Matching a wanted formation energy within crystals that contain caesium

I looked for a crystal among 14 crystals that contain caesium whose formation energy is -0.424 eV/atom to within 0.100 eV/atom, computing one at a time with LDA in Quantum ESPRESSO 7.5. The mean atomic mass is already known for each candidate:

| candidate | structure | mean atomic mass (u) |
|---|---|---|
| CsK2 | P6_3/mmc | 70.37 |
| Cs2Ga2Br3F3 | R3m | 70.20 |
| CsBa2 | P6_3/mmc | 135.86 |
| CsHF2 | I4/mcm | 42.98 |
| Cs4VTlP4 | I222 | 91.09 |
| Cs8Mg4Sb3AsI4 | P1 | 105.42 |
| CsHgAs3O6 | R3 | 59.48 |
| Cs2LiSbCl6 | P4/mmm | 60.72 |
| Cs2FeS2 | Ibam | 77.16 |
| CsKH2F4 | I422 | 31.25 |
| CsAg4Se3 | P4/mmm | 100.16 |
| CsK3Cl4 | Im-3m | 49.00 |
| CsYO2 | P4mm | 63.45 |
| CsKCrF6 | F-43m | 37.55 |

Earlier results for crystals that contain caesium show that a higher mean atomic mass mostly goes with a higher formation energy, which guides the choice here. Cs2LiSbCl6 goes first and gives a formation energy of -1.708 eV/atom. Fell short. Next, CsAg4Se3, whose mean atomic mass is higher at 100.16 u, gives -0.298 eV/atom. By a linear estimate the target needs a mean atomic mass of about 96.64 u. I ran Cs4VTlP4 (91.09 u), the nearest remaining, and got -0.385 eV/atom. It matches -0.424 eV/atom, which ends the search after three runs.